Among 14 crystals that contain magnesium, one with a minimum direct gap of 0.827 eV, within 0.100 eV, is sought. Calculations with HSEsol in VASP 6.6.1 are run one candidate at a time. Before these calculations, the structures had been relaxed with PBEsol.

The following table lists the candidates with their mean atomic mass, known beforehand.

```
candidate	structure	mean atomic mass (u)
Mg2TeS	P3m1	52
MgHg2SeS2	P3m1	95
MgTiAl2O6	R-3	22
MgZn2SeS2	P3m1	50
MgZn3O4	R3m	36
MgCd2SeS2	P3m1	65
MgZnCd2O4	P3m1	47
MgCd5Se3S3	Pm	77
MgZn3S4	P3m1	44
MgZn2Pb3Te6	P3m1	129
Mg2CrSO8	Amm2	22
SrMgGe	half-Heusler	62
MgZnSe2	R-3m	62
MgCu2SnS4	I-4	50
```

Among crystals that contain magnesium, a higher mean atomic mass mostly goes with a smaller minimum direct gap. This follows from earlier results and guides the search. First, MgZn3O4 is calculated. The result is 2.681 eV. Too high. A crystal with a higher mean atomic mass is next. MgCd5Se3S3 has 77 u and gives 1.930 eV. The result is above the target. The next choice is MgHg2SeS2, with a higher mean atomic mass of 95 u. It gives 0.679 eV. This search closes without a result. The target is 0.827 eV. The results so far place the wanted mean atomic mass between 77 u and 95 u. No untried candidate has a value there. The best result was 0.679 eV, for MgHg2SeS2.